Task: find the biaxial strain in the (0001) plane at which the volume per atom of B3Sb2P (P3m1) reaches 16.220 Å³, within 0.040 Å³. Calculations with PBEsol in ABINIT answer this. At -1, 0, +1 and +2 % a run is possible, and at no other setting.

At 0 %, the first result is 15.695 Å³.

So far the result is too low, and stretching a crystal usually gives it more volume. That points to +2 %, which gives 16.243 Å³. That is within the tolerance of the target, so the search ends.